Calculations with PBEsol in the unnamed plane-wave code are used to find, among 15 films that contain titanium, a crystal with a density of states near the Fermi level of 0.292 states/eV per atom, within 0.040 states/eV per atom. The candidates are treated one at a time. The following table lists the mean nearest-neighbour distance of the candidates, taken from earlier calculations.

| candidate | crystal structure | film | mean nearest-neighbour distance (Å) |
|---|---|---|---|
| Ti2Si2GeC(010) | – | 9 Å, C at the surface | 2.0354 |
| Ti3Sn(110) | Fm-3m | 9.2 Å | 2.7428 |
| Ti2N(001) | rutile | 6.0 Å | 1.9653 |
| TiB2(11-20) | P6/mmm | 9.1 Å | 1.9248 |
| Ti3MoSi2C6(100) | C2 | 4.8 Å | 1.8636 |
| Ti5AlSb2(101) | I4/mcm | 4.6 Å | 2.6810 |
| Hf2Ti2PtSi6Ge(100) | – | 9 Å, Pt at the surface | 2.5380 |
| ZrTiVN3(11-20) | P3m1 | 4.6 Å | 2.0239 |
| TiAu(110) | Pmma | 4.9 Å | 2.6129 |
| TiTaSi4(010) | Amm2 | 3.5 Å | 2.4714 |
| TiVC2(110) | P4/mmm | 4.2 Å | 2.0421 |
| Ti3Ta2Si10(001) | – | 11 Å, Ta at the surface | 2.5398 |
| TiMo(100) | Cmmm | 7.8 Å | 2.5668 |
| Ti2CN(001) | Pmmn | 12.0 Å | 2.0750 |
| TiMo3N2(010) | Imm2 | 4.2 Å | 2.0719 |

Among films that contain titanium, a larger mean nearest-neighbour distance has generally been found to accompany a higher density of states near the Fermi level in earlier results. The selection of candidates is guided accordingly. As the first candidate, Ti3Sn(110) is calculated, yielding a density of states near the Fermi level of 1.199 states/eV per atom. Since the result exceeds the target, the next candidate is chosen with a smaller mean nearest-neighbour distance. This is Ti2N(001), with a mean nearest-neighbour distance of 1.9653 Å, and its calculation yields 1.058 states/eV per atom. The result is above the target, which points to a crystal with a smaller mean nearest-neighbour distance. For Ti3MoSi2C6(100), with a mean nearest-neighbour distance of 1.8636 Å, the value obtained is 0.317 states/eV per atom. With this result, the crystal sought has been found, the target of 0.292 states/eV per atom having been met after three runs.